This search uses PET-MAD-S 1.6 in UPET to find the pressure at which SrYGaO4 (I4mm) reaches a lattice parameter a of 3.6738 Å within 0.0060 Å. Runs were not possible at arbitrary settings. We could use 0, 4, 8, 12 and 16 GPa and no others.

Our first calculation is at 8 GPa. The result is 3.7297 Å. The result so far is too high. Since pressure usually shortens the lattice parameters, the next setting should lie on the side that corrects this, so we ran 16 GPa, which gave 3.6765 Å. The value is within the tolerance, which completes the search after two runs.